A screen of crystals of space group P-62m that contain sulfur for a chosen bulk modulus

The goal is a bulk modulus of 89 GPa, within 3 GPa, among 8 crystals of space group P-62m that contain sulfur. Each candidate is calculated in turn, using MACE-MPA-0 in MACE.

Earlier calculations give the formation energy of each candidate, listed below.

```
candidate   formation energy (eV/atom)
Hf3As2S3                         -1.10
Sc3CuSe2S3                       -1.19
LiY3Se2S3                        -1.50
Hf3Bi2S3                         -0.83
Sc3CuTe2S3                       -1.02
Zr6FeS2                          -0.72
Hf3Sb2S3                         -0.97
Hf3P2S3                          -1.14
```

For crystals of space group P-62m that contain sulfur, earlier results mostly pair a higher formation energy with a higher bulk modulus. Candidates are picked with this in mind. Starting from Zr6FeS2, the calculated bulk modulus is 151 GPa. With the result too high, we turn to Hf3As2S3, which has a lower formation energy (-1.10 eV/atom). Result: 88 GPa. This crystal is the one sought, so the search ends after two runs.